**Adjustment of biaxial strain in the (0001) plane to reach the required minimum direct gap of Sc3Al2N5 (R-3m)**

Target: a minimum direct gap of 1.327 eV for Sc3Al2N5 (R-3m), tolerance 0.010 eV. Variable: biaxial strain in the (0001) plane. Calculations: PBEsol in VASP. Runs are available only at the following settings: -1.2, 0, +1.2 and +2.4 %.

The search starts at +2.4 %, which gives 1.629 eV. First run at an extreme setting: value too high. Remaining settings are all on one side. Next run: +1.2 %, result 1.539 eV. The last two runs, joined by a straight line, give an estimate of about −1.6 %. The next run is at −1.2 %, the nearest setting available, and gives 1.331 eV. The target of 1.327 eV is met within tolerance, and the search stops here.